The question addressed here is at which biaxial strain in the (001) plane the minimum direct gap of TiWO5 (Pmn2_1) comes to 1.258 eV, allowing a deviation of 0.020 eV. Calculations with PBEsol, run in Quantum ESPRESSO, are used to answer it. Runs can be carried out at -0.5, 0, +0.5 and +1 % and at no other settings.

The search begins at +1 %, where the result is 1.487 eV.

The search began at one end of the settings, where the result turned out too high. Only one direction was left open after that, and the following run, at 0 %, gave 1.272 eV. This is within the tolerance of the target, so the search ended here after two runs.